## Maximum zone-centre phonon frequency without LO shift of ZrN (NiAs type) as a function of strain along [0001] under uniaxial stress

Target: a maximum zone-centre phonon frequency without LO shift of 630.0 cm⁻¹ (tolerance 2.0 cm⁻¹) for ZrN (NiAs type), adjusted through the strain along [0001] under uniaxial stress. Method: r2SCAN, VASP. The computed settings are restricted to -1, -0.5, 0, +0.5 and +1 %.

The first run, at −1 %, gives 640.2 cm⁻¹.

A value that is too high at the very end of the range leaves only the settings on one side to be tried, and the search accordingly moved to 0 %, where the result was 622.7 cm⁻¹.

The last two results, connected by a straight line, meet the target at about −0.42 %. At −0.5 %, the closest available setting, the result is 630.4 cm⁻¹.

With this result inside the tolerance, the search is complete. It required three runs.